Which of 10 crystals that contain oxygen reaches a band gap of 3.23 eV within 0.20 eV? We answer this by calculating each candidate in turn with mBJ in VASP 6.6.1. A relaxation with PBE precedes these calculations and fixes the structures.

We start from the mean atomic mass, which the table gives for each candidate.

| candidate | structure | mean atomic mass (u) |
|---|---|---|
| SnSiO4 | Pmn2_1 | 35.13 |
| Li3AsO4 | Pnma | 19.97 |
| SrCuBiO3 | Cmcm | 68.02 |
| SrZrO3 | cubic perovskite | 45.37 |
| Mg3ZnO4 | C2/m | 25.29 |
| Sr3Hf2O7 | I4/mmm | 60.99 |
| Si2CO6 | C222 | 18.24 |
| Na3CuO2 | R-3c | 27.42 |
| ZrTiGe2O6 | I4mm | 38.03 |
| SrSnO3 | cubic perovskite | 50.87 |

Earlier work on crystals that contain oxygen shows the band gap mostly falling as the mean atomic mass rises, so candidates with a higher mean atomic mass are expected to have a smaller band gap.

The search starts with SrSnO3 and yields 2.49 eV. The value falls short, so we move to ZrTiGe2O6, with a lower mean atomic mass of 38.03 u. It returns 2.64 eV. The result falls short of the target. We therefore pick SnSiO4, whose mean atomic mass is lower at 35.13 u, and obtain 3.15 eV. It is the crystal the search is after, so no further candidate is checked.